Question: which of 10 crystals with the rock-salt structure has a minimum direct gap of 2.5 eV, within 0.1 eV? The minimum direct gap is calculated with PBEsol in the unnamed code, one candidate at a time.

Each candidate's shortest interatomic distance, taken from earlier calculations:

```
candidate,shortest distance (Å)
MgSe,2.73
CaO,2.38
CaS,2.82
SrTe,3.30
AgI,2.99
AlN,2.02
NaCl,2.80
CaSe,2.93
PbTe,3.22
MgO,2.11
```

Among crystals with the rock-salt structure, those whose shortest interatomic distance is larger have mostly shown a smaller minimum direct gap in earlier results. The search uses this as a guide. First candidate: CaSe, with a minimum direct gap of 2.9 eV. The result is too high. Next comes AgI, whose shortest interatomic distance is larger (2.99 Å). It gives 2.5 eV. With this result the search has found its crystal, after two runs.